### Setting the biaxial strain in the (001) plane to reach a chosen density in Fe2Co3Ni3 (Pmmm)

At which biaxial strain in the (001) plane does the density of Fe2Co3Ni3 (Pmmm) come to 8.940 g/cm³? We accept results within 0.010 g/cm³. The calculations use PBEsol in VASP 6.6.1. Only the following settings are possible for the runs: 0, +1.5, +3 and +4.5 %.

We start at 0 %. The result is 9.131 g/cm³. It is known that stretching a crystal usually lowers its density. The current value is too high, so the next setting was +3 %. This run gave 8.966 g/cm³.

The result moved toward the target but fell short. We take a further step, to +4.5 %, and get 8.910 g/cm³. Between +3 % and +4.5 % there is no other setting. The target of 8.940 g/cm³ lies between their results, but neither is within the tolerance. The closest is +3 %, with 8.966 g/cm³. A linear estimate gives about +3.7 %.